The question is this. At which biaxial strain in the (0001) plane does the mean nearest-neighbour distance of Al3GaInP5 (R3m) reach 2.3901 Å, within 0.0007 Å? Calculations with PBEsol in VASP will answer it. The choice of setting is limited. A run can be made at 0, +1.2, +2.4 and +3.6 % only.

A first calculation at 0 % yields 2.3768 Å. The current value is too low. We recall that stretching a crystal usually moves its atoms apart. This points to +1.2 % as the next setting, and the calculation gives 2.3816 Å.

A straight line through the two latest results suggests about +3.3 %. Since +3.6 % is the nearest setting, we run there. It gives 2.3903 Å. That value falls within the tolerance, and the search stops here.